The question is which of 11 crystals of two elements has a mean nearest-neighbour distance of 2.4705 Å, within 0.0200 Å. I calculate the mean nearest-neighbour distance with PBE in VASP 6.6.1, one candidate at a time. For each candidate I already have the mean atomic mass:

```
candidate  structure  mean atomic mass (u)
Sn3S2         P2_1/m                 84.05
Ta3Mo4          C2/m                132.38
ErS         P6_3/mmc                 99.66
InCu            R-3m                 89.18
NbAg       CsCl type                100.39
FeCo9          P-6m2                 58.62
PbS        NiAs type                119.63
FeAg          P4/mmm                 81.86
LaMg       CsCl type                 81.61
Ni3Sn          Fm-3m                 73.70
Ni3Pd           C2/m                 70.62
```

Earlier results for crystals of two elements show that those with a higher mean atomic mass mostly have a larger mean nearest-neighbour distance. I used this to guide the choice.

I began with NbAg. Its mean nearest-neighbour distance comes out as 2.8642 Å. That is too high, so the next candidate should have a lower mean atomic mass. I chose Ni3Pd, whose mean atomic mass is 70.62 u. It gives 2.4982 Å. Above the target, so next comes FeCo9, whose mean atomic mass is lower at 58.62 u. It gives 2.4701 Å. The result meets the target value 2.4705 Å, so this is the crystal I was looking for.